Search among crystals of space group C2 for a given Debye temperature

Goal: which of 8 crystals of space group C2 has a Debye temperature of 249 K, within 10 K? Debye temperature calculated one candidate at a time, with MACE-MPA-0 in MACE.

Mean nearest-neighbour distance of the candidates, from earlier calculations:

```
candidate	mean nearest-neighbour distance (Å)
CdSi2SnO7	1.733
GaIn10Sn	3.268
Mg3ZnSi4O12	1.714
Li3Cu5O4	1.846
SiGe7Sn2C10	2.002
Al2Ag2SeS3	2.377
WSi3O8	1.652
LuInSi2O7	1.740
```

For crystals of space group C2, a larger mean nearest-neighbour distance mostly goes with a lower Debye temperature. That is from earlier results. We use it to pick the next candidate.

Run 1 is LuInSi2O7. Its Debye temperature comes out at 493 K.

Over target, so larger mean nearest-neighbour distance next. Candidate Al2Ag2SeS3, mean nearest-neighbour distance 2.377 Å. Result: 242 K.

This is the crystal we were looking for. The search ends.